The study seeks the share of Ga replaced by Al at which Ga3InAs4 (Amm2) has a density of 4.278 g/cm³, within 0.060 g/cm³. We run r2SCAN in VASP 6.6.1 to find it. Runs are available at 0, 16.7, 50, 83.3 and 100 % and at no other setting.

The search begins at 83.3 %, which gives 4.440 g/cm³. The result is too high. One point does not fix the direction, so we test 100 %, which yields 4.257 g/cm³. At 100 %, we obtain 4.257 g/cm³, within the tolerance of the target, after two runs.